### Which of the crystals of space group Cmmm has the density we are after?

We have 9 crystals of space group Cmmm and want the one with a density of 4.16 g/cm³, allowing 0.10 g/cm³. The density is calculated with PBE in the unnamed code for one candidate at a time. Each candidate comes with a known mean atomic mass, shown in this table.

| candidate | mean atomic mass (u) |
|---|---|
| Ba2YCu4O8 | 49.7 |
| TiSiO4 | 23.3 |
| Cu2AgF4 | 44.4 |
| ZrCr3N4 | 37.9 |
| V3WO8 | 38.7 |
| Fe5Co | 56.4 |
| Zr2SiGeO8 | 34.3 |
| NbSiO4 | 30.8 |
| Ni3Cu2AgSn2 | 81.1 |

To choose the next candidate, we use a trend seen in earlier results for crystals of space group Cmmm: those with a higher mean atomic mass mostly have a higher density. Starting with Zr2SiGeO8, we get a density of 5.18 g/cm³. Since we are above the target, we move to a lower mean atomic mass and try TiSiO4, with a mean atomic mass of 23.3 u. This gives 4.14 g/cm³. This is within the tolerance, so this crystal is the one we were looking for.